Goal: among 8 crystals that contain selenium, find one whose Debye temperature is 366.3 K within 4.0 K. Method: r2SCAN calculations in VASP 6.6.1, one candidate after another.

The following table shows each candidate with its known mean atomic mass.

```json
[
  {"candidate": "CdHg4Se5 (Imm2)", "mean atomic mass (u)": 130.96},
  {"candidate": "MnBe3Se4 (P-43m)", "mean atomic mass (u)": 49.73},
  {"candidate": "AlCd2AgSe4 (I-42m)", "mean atomic mass (u)": 84.44},
  {"candidate": "Cd4Se3S (P-43m)", "mean atomic mass (u)": 89.83},
  {"candidate": "Cd4SeS3 (P3m1)", "mean atomic mass (u)": 78.10},
  {"candidate": "MgHgSe2 (P-4m2)", "mean atomic mass (u)": 95.71},
  {"candidate": "WSe3 (ReO3 type)", "mean atomic mass (u)": 105.19},
  {"candidate": "Sn2SeS3 (R-3m)", "mean atomic mass (u)": 68.76}
]
```

Among crystals that contain selenium, a higher mean atomic mass mostly goes with a lower Debye temperature, as earlier results show. We use this to choose among the candidates.

Starting with Cd4SeS3, we obtain 205.1 K. The result is below the target. The next choice is a crystal with a lower mean atomic mass: MnBe3Se4, at 49.73 u. It gives 368.1 K. The value is within the tolerance. This crystal is therefore the one sought, and the search ends after two runs.